### Required thickness of a film with (001) faces for a target work function in MnSe (rock salt)

The work function of MnSe (rock salt) depends on the thickness of a film with (001) faces. Target: 4.377 eV, tolerance 0.020 eV. Each run is a PBEsol calculation in VASP 6.6.1. The run grid is fixed at 5.2, 7.9, 10.5 and 13.1 Å. Points between these settings cannot be run.

The first run is at 10.5 Å. It gives 4.152 eV.

Too low. The direction is not yet known. A probe at 7.9 Å gives 4.363 eV.

That meets the target of 4.377 eV within the tolerance. No further runs are needed.